## Setting the mean nearest-neighbour distance of AlGaIn4As6 (Cm) by varying the biaxial strain in the (001) plane

We ask at which biaxial strain in the (001) plane the mean nearest-neighbour distance of AlGaIn4As6 (Cm) reaches 2.553 Å, within 0.001 Å. We answer this with PET-MAD-S 1.6+D3(BJ) calculations in UPET. Calculations are available only at -1.6, -0.8, 0, +0.8 and +1.6 %.

We start at +0.8 %. This gives 2.551 Å.

The result to date is too low. The next step follows from the fact that stretching a crystal usually moves its atoms apart. Setting +1.6 % gives 2.556 Å.

The target of 2.553 Å lies between the results for +0.8 % and +1.6 %. These are neighbouring settings. Neither result lies within the tolerance. The closest is +0.8 %, with 2.551 Å. Linear interpolation reaches the target at about +1.12 %.